Target: mean nearest-neighbour distance of 2.4267 Å for Si3Ge5 (Pm), within 0.0020 Å. Setting to vary: biaxial strain in the (010) plane. Calculations with PBE in VASP. Settings are limited to -1, 0, +1 and +2 %. Other values cannot be run.

Started at +1 %. Result: 2.4404 Å.

0 % is next, because stretching a crystal usually moves its atoms apart and the value so far is too high. It gives 2.4267 Å.

The result is within the tolerance. The search is finished after two runs.